**Finding the pressure at which ZrSnPb2O6 (I4/m) reaches a target volume per atom**

Calculations with LDA in SIESTA are used to find the pressure at which the volume per atom of ZrSnPb2O6 (I4/m) equals 13.250 Å³ within 0.050 Å³. Runs are restricted to 0, 4, 8 and 16 GPa, and the search is confined to these settings.

The first run, at 0 GPa, gives 13.525 Å³. It is known that pressure lowers the volume per atom. Because the current value is too high, the next run used 8 GPa and obtained 12.962 Å³. A straight line through the last two runs reaches the target at about 3.9 GPa. The nearest available setting, 4 GPa, gives 13.228 Å³. Since the result is within the tolerance, the search ends.

The following table gathers these runs in the order in which they were made.

| pressure (GPa) | volume per atom (Å³) |
|---|---|
| 0 | 13.525 |
| 8 | 12.962 |
| 4 | 13.228 |